### On the biaxial strain in the (001) plane required for a prescribed band gap of Cs2SnPbCl6 (P4/mmm)

We determine the biaxial strain in the (001) plane at which the band gap of Cs2SnPbCl6 (P4/mmm) reaches 1.03 eV to within 0.02 eV, using PBE calculations performed with SIESTA. In the present work, only the settings -2, -1, 0, +1 and +2 % were accessible to calculation.

The first run, at 0 %, gives 1.31 eV.

The result exceeds the target. As the direction of the dependence is not yet known, a further run at -2 % is performed, yielding 1.03 eV.

This value lies within the tolerance, and the search therefore ends after two runs.